**Finding the shear strain between [001] and [010] that sets the mean nearest-neighbour distance of Al5Cu2Ag2Rh (Cm)**

For Al5Cu2Ag2Rh (Cm), we search for the shear strain between [001] and [010] that gives a mean nearest-neighbour distance of 2.5191 Å within 0.0010 Å. The runs use SevenNet-l3i5 in SevenNet 0.13.0. Calculations are available only at 0, +1.5, +3 and +4.5 %.

At 0 %, the result is 2.5404 Å.

The search began at an end of the available settings. That result exceeds the target. The next candidate is +1.5 %, on the only side left. It yields 2.5331 Å.

A straight line through the last two runs reaches the target at about +4.4 %. The nearest available setting is +4.5 %. It gives 2.5192 Å.

It matches the target of 2.5191 Å within the tolerance. No further runs are needed.